Films that contain cadmium: search for a set band gap

The target was a band gap of 0.588 eV, within 0.080 eV, among 11 films that contain cadmium. Each candidate was calculated separately with PBEsol in the unnamed plane-wave code. The following table gives the mean nearest-neighbour distance of the candidates, as found in earlier calculations.

| candidate | crystal structure | film | mean nearest-neighbour distance (Å) |
|---|---|---|---|
| ThCd3(0001) | P6_3/mmc | 7.3 Å | 3.09 |
| CsCd4As3(11-20) | R-3m | 9.0 Å | 2.76 |
| Cd2Ag3BiO6(010) | C2/m | 15.2 Å | 2.09 |
| ZnCd2S3(100) | C2 | 12.0 Å | 2.37 |
| Na2CdSn(100) | – | 10 Å, Cd at the surface | 3.13 |
| EuCd2As2(0001) | P-3m1 | 21.3 Å | 2.75 |
| MgZnCd2S4(11-20) | P3m1 | 8.0 Å | 2.38 |
| ZnCd2HgO4(11-20) | P3m1 | 8.7 Å | 2.04 |
| CdCu2SiTe4(100) | I-42m | 12.2 Å | 2.53 |
| ZnCd2Te3(100) | Imm2 | 4.5 Å | 2.63 |
| Cd2TeSe(110) | – | 8 Å, Te at the surface | 2.78 |

Among films that contain cadmium, a larger mean nearest-neighbour distance had mostly gone with a smaller band gap in earlier results, and the candidates were chosen accordingly.

The search started with MgZnCd2S4(11-20), for which the result was 2.232 eV. A result that high called for a larger mean nearest-neighbour distance. The next candidate, ThCd3(0001), with a mean nearest-neighbour distance of 3.09 Å, gave 0.000 eV. A linear estimate from the last two results placed the target near a mean nearest-neighbour distance of 2.90 Å. The closest remaining candidate was Cd2TeSe(110), at 2.78 Å, which gave 0.000 eV. Since the value was below the target, the search moved to a smaller mean nearest-neighbour distance with CdCu2SiTe4(100), at 2.53 Å, which gave 0.579 eV. This crystal met the tolerance, and the search stopped after four runs.